This search looks among 9 crystals of three elements for one whose density equals 4.47 g/cm³, within 0.40 g/cm³. Candidates are calculated one after the other with SCAN in GPAW. The mean atomic mass of each candidate is already known and is listed below.

| candidate | mean atomic mass (u) |
|---|---|
| HfIrSb (half-Heusler) | 164 |
| LiAlSe2 (I-42d) | 48 |
| TiTaW2 (Pmmm) | 149 |
| NaAlO2 (P6_3/mmc) | 20 |
| SrCaO2 (R-3m) | 40 |
| ZrAlCu2 (Heusler) | 61 |
| InB3P4 (P-43m) | 34 |
| Ca3ZnO4 (Imm2) | 31 |
| Sr2CdHg (Heusler) | 122 |

Among crystals of three elements, a higher mean atomic mass has mostly gone with a higher density in earlier results. This trend guides the choice of candidates.

1. The search begins with ZrAlCu2, which gives 6.89 g/cm³.
2. To bring the value down, the next candidate should have a lower mean atomic mass. The choice is Ca3ZnO4, at 31 u, which gives 3.43 g/cm³.
3. From the last two points, a straight line predicts a mean atomic mass of roughly 40 u. The nearest remaining crystal is SrCaO2, with 40 u. It yields 4.29 g/cm³.

With this result inside the tolerance, the crystal is identified, and the workflow stops after three runs.